WS2 (P6_3/mmc): number of layers needed for a given ionisation energy

Goal: find the number of layers at which the ionisation energy of WS2 (P6_3/mmc) reaches 5.28 eV, within 0.03 eV. Calculated with LDA in GPAW. Relaxation was done separately, with PBE+D3(BJ). The available settings are 1, 2, 3 and 5 layers. Nothing in between can be run.

Run 1, at 3 layers, gives 5.37 eV.

Too high. Probe at 2 layers to find the direction. It gives 5.50 eV.

Wrong way. Tried the other side, at 5 layers: 5.30 eV.

Close enough to 5.28 eV. Search done after three runs.